The aim is to find which of 13 crystals of three elements has a density of states near the Fermi level of 0.339 states/eV per atom, within 0.010 states/eV per atom. The density of states near the Fermi level is calculated for one candidate at a time with LAK in VASP 6.6.1. The structures used here had been relaxed previously with a separate method, rev-vdW-DF2. The table below lists each candidate together with its mean atomic mass, which is already known.

```
candidate  structure  mean atomic mass (u)
Si4GeC3         P3m1                    28
MoSnTe4        P-6m2                   121
TaWSe4         P-6m2                   113
ReMoS4         P-6m2                    68
CuSn3O4         P4mm                    60
VPtS4           P2/m                    62
Ge3Sn2C3        P3m1                    61
MoSnTe4         P3m1                   121
ReWSe4         P-6m2                   114
TaWTe4         P-6m2                   146
WSn2Se6         C2/m                    99
Ge2Sb2O5       P-3m1                    52
TaWS4          P-6m2                    82
```

Previous results for crystals of three elements show mean atomic mass and density of states near the Fermi level rising together in most cases, those with a higher mean atomic mass having a higher density of states near the Fermi level. This was used to direct the search. The search begins with TaWTe4, which gives 0.456 states/eV per atom. The value exceeds the target. The next candidate therefore has a lower mean atomic mass: ReWSe4, at 114 u, which gives 0.323 states/eV per atom. This result is too low, so a crystal with a higher mean atomic mass is taken next: MoSnTe4 (P-6m2), with 121 u. It gives 0.341 states/eV per atom. Its value lies within the tolerance, and it is thus the crystal sought.